The aim is to find the pressure at which CoBi3 (Pnma) has a density of 11.43 g/cm³, within 0.02 g/cm³. The runs use PBEsol in the unnamed code. The possible settings are 0, 0.3, 0.7 and 1.5 GPa. Values between them were not calculated.

The search starts at 0 GPa. This gives 11.30 g/cm³.

The last result was too low. In general, pressure raises the density. This led to 0.3 GPa as the next setting, with a result of 11.37 g/cm³.

By a linear estimate, the target lies at about 0.56 GPa. The run is made at 0.7 GPa, the nearest possible setting. It yields 11.46 g/cm³.

The search found no setting within the tolerance. The target of 11.43 g/cm³ falls between the results for 0.3 GPa and 0.7 GPa. No setting lies between these two. The best result is that for 0.7 GPa, 11.46 g/cm³. A linear estimate puts the target at about 0.57 GPa.